Which strain along [0001] under uniaxial stress gives Zn2TeSe (P3m1) a minimum direct gap of 0.31 eV, to within 0.01 eV? PBE runs in VASP settle this. The accessible settings are limited to 0, +1, +2 and +3 %.

The search starts at +1 %, which gives 0.40 eV.

The value is above the target, but one run cannot show the direction. At +3 % the result is 0.31 eV.

That is within the tolerance. The search stops here, after two runs.